We ask at which biaxial strain in the (0001) plane the mean nearest-neighbour distance of AlGaInP3 (P3m1) reaches 2.381 Å, within 0.001 Å, and answer with PBEsol calculations in the unnamed code. Runs are available at -2, -1, 0, +1 and +2 % and at no other setting, so the answer must be one of these.

Our first setting is 0 %. It gives 2.387 Å.

So far the result is too high. We know that stretching a crystal usually moves its atoms apart. This points us to -2 %, and the run there gives 2.375 Å.

If we draw a straight line through the last two results, it hits the target near -1.0 %. At -1 %, the nearest setting, we obtain 2.381 Å.

We are now within the tolerance, so no further run is needed. The search takes three runs in total.